Results of the formation energy search over crystals of space group I-4

Here is the search for a formation energy of -3.16 eV/atom, within 0.10 eV/atom, among 11 crystals of space group I-4. Each candidate was calculated in turn with r2SCAN in the unnamed code. I have listed the volume per atom for every candidate below, as known from earlier calculations.

```
candidate	volume per atom (Å³)
Cu2ZnSnSe4	23.11
LiIn2CuTe4	31.67
MgAg2GeSe4	25.84
SrHfTiPbO6	12.91
AgSiBO4	11.21
YV2InO8	11.37
In2CuAuS4	22.62
K2GaInS4	27.05
Ga2CdSe4	26.12
Hf2NbGaO8	10.71
Na2BeSnS4	22.48
```

To choose, I relied on what earlier results show for crystals of space group I-4: where the volume per atom is larger, the formation energy is mostly higher too.

1. Starting with AgSiBO4, I got a formation energy of -2.22 eV/atom.
2. To bring the value down, I chose Hf2NbGaO8, with a smaller volume per atom of 10.71 Å³, and it gave -3.17 eV/atom.

So the answer is Hf2NbGaO8, at -3.17 eV/atom. It took two runs.